Among 10 crystals that contain arsenic, one with an effective hole mass of 0.12 mₑ, within 0.01 mₑ, is sought. Calculations with PBE in VASP are run one candidate at a time.

Earlier calculations report the band gap for all candidates. The values are collected in the following table.

| candidate | band gap (eV) |
|---|---|
| Al3In2As3P2 (Cm) | 1.09 |
| Al2Ga3As3P2 (Imm2) | 1.23 |
| Al2In3As3P2 (R3m) | 0.35 |
| Ga4As3P (Amm2) | 0.44 |
| Al2Ga3SbAs3P (Cm) | 0.46 |
| Al2GaSb2As (Imm2) | 0.42 |
| Al2Ga2As3N (C2) | 0.35 |
| Al5GaSb2As3P (Pm) | 0.57 |
| Al4BiSb2As (I-42m) | 0.64 |
| LiPd2AsO4 (P4/nmm) | 0.60 |

For crystals that contain arsenic, earlier results link the band gap and the effective hole mass. A larger band gap mostly means a larger effective hole mass. The choice of candidates follows this rule. First, Al2Ga3As3P2 is calculated. The result is 0.20 mₑ. Too high. A crystal with a smaller band gap is next. Al3In2As3P2 has 1.09 eV and gives 0.20 mₑ. This is too high, so the next candidate has a smaller band gap: Al4BiSb2As, with 0.64 eV. It gives 0.12 mₑ. This crystal is the one we looked for. The search ends here.